# Crystals that contain phosphorus: identification of a crystal with a specified effective hole mass

Calculations with r2SCAN in VASP were performed for one candidate at a time, to identify which of 10 crystals that contain phosphorus has an effective hole mass of 0.125 mₑ within 0.007 mₑ. Atomic positions and cell parameters were taken from earlier relaxations with PBEsol. Earlier calculations give the following values of the minimum direct gap for the candidates.

| candidate | structure | minimum direct gap (eV) |
|---|---|---|
| InPO4 | I4_1/amd | 3.937 |
| Al5As4P | R3m | 2.558 |
| Al3Ga2In2P7 | I-4m2 | 1.886 |
| AlIn2Sb2P | I-4m2 | 0.663 |
| Al2GaAsP2 | I-4m2 | 2.052 |
| Ca4SbPO | I4mm | 1.643 |
| CaMg2BiP | P3m1 | 1.156 |
| GaInP2 | R3m | 1.125 |
| Al3AsP2 | P3m1 | 2.891 |
| Al2Ga3Sb3P2 | Imm2 | 0.703 |

Earlier results for crystals that contain phosphorus show that those with a larger minimum direct gap mostly have a larger effective hole mass. This trend guided the choice of candidates. For InPO4, the first candidate, the calculated effective hole mass is 4.691 mₑ. Since the value exceeds the target, AlIn2Sb2P was taken next because of its smaller minimum direct gap of 0.663 eV. The result is 0.129 mₑ. The result matches the target of 0.125 mₑ within the tolerance, so this is the crystal sought.